The task is to find, among 13 crystals that contain hafnium, a crystal whose longitudinal speed of sound is 4.699 km/s, allowing a deviation of 0.100 km/s. We calculate the candidates one after another with PET-OMAD-S in UPET 0.3.1.

To guide the search we use the mean atomic mass, which is known for each candidate and shown in the following table.

<table>
<tr><th>candidate</th><th>structure</th><th>mean atomic mass (u)</th></tr>
<tr><td>HfMoC</td><td>P3m1</td><td>95</td></tr>
<tr><td>Hf3TiNi4Sn4</td><td>P-43m</td><td>108</td></tr>
<tr><td>Hf2Ru3MoSi3</td><td>Amm2</td><td>93</td></tr>
<tr><td>HfNbV2N4</td><td>P-6m2</td><td>54</td></tr>
<tr><td>HfNbCN</td><td>P3m1</td><td>74</td></tr>
<tr><td>Hf4Ta2CN5</td><td>P-3m1</td><td>96</td></tr>
<tr><td>HfMoCN</td><td>P-3m1</td><td>75</td></tr>
<tr><td>HfTa5C6</td><td>P-3m1</td><td>96</td></tr>
<tr><td>ZrHfGe2O8</td><td>I-4</td><td>45</td></tr>
<tr><td>Zr2Hf2Ti3N7</td><td>R3m</td><td>56</td></tr>
<tr><td>HfTaVC3</td><td>Imm2</td><td>74</td></tr>
<tr><td>Hf5Pt3Si8</td><td>Pm</td><td>106</td></tr>
<tr><td>Hf3WSi5Ge3</td><td>P2</td><td>90</td></tr>
</table>

For crystals that contain hafnium, earlier results suggest a simple rule: where the mean atomic mass is higher, the longitudinal speed of sound is mostly lower. We let this rule guide the search. A first calculation is made for Hf2Ru3MoSi3. The result is 5.794 km/s. The result exceeds the target. Following the rule of thumb, we move to a higher mean atomic mass and calculate Hf3TiNi4Sn4, whose mean atomic mass is 108 u. The result is 4.644 km/s. The result for Hf3TiNi4Sn4, 4.644 km/s, is close enough to the target of 4.699 km/s. In total, two runs were needed.